To find a crystal among 9 crystals that contain indium whose minimum direct gap is 1.83 eV, within 0.02 eV, we run PBEsol+D3(BJ) calculations in VASP for one candidate at a time. The geometries used here come from an earlier relaxation with PBE+D3(BJ).

For each candidate, the mean atomic mass is known in advance, as listed here.

| candidate | mean atomic mass (u) |
|---|---|
| InBiSe3 (R3m) | 112.1 |
| Ga3InSe2S2 (P3m1) | 68.3 |
| AlInS3 (Cm) | 47.6 |
| AlGaIn2N4 (Pmm2) | 47.8 |
| In4Se3S (Cm) | 91.0 |
| In2SeS (P-3m1) | 85.2 |
| InSe (R3m) | 96.9 |
| GaInSe2 (R3m) | 85.6 |
| Ga7InSe8 (P3m1) | 77.2 |

The choice is guided by a trend seen in earlier results for crystals that contain indium: a higher mean atomic mass mostly comes with a smaller minimum direct gap.

We begin with Ga7InSe8, which gives 0.54 eV. Since the result is too low, we move to AlInS3, whose mean atomic mass of 47.6 u is lower. Its result is 1.84 eV. The result agrees with 1.83 eV within the tolerance, so this is the crystal that was sought.